Calculations with SCAN (VASP 6.6.1) are used to find the pressure that brings the lattice parameter c of Ga4InP5 (R3m) to 47.7871 Å, within 0.0100 Å. Calculations are available only at the following settings: 0, 0.5, 1 and 1.5 GPa.

At 0 GPa, the initial calculation yields 48.0712 Å. The result so far is too high. Given that pressure usually shortens the lattice parameters, 0.5 GPa is chosen next and yields 47.9736 Å. Taking the last two results as linear gives about 1.46 GPa for the target. The nearest available setting is 1.5 GPa, with 47.7891 Å. As this is within tolerance of the target value, no further runs are needed.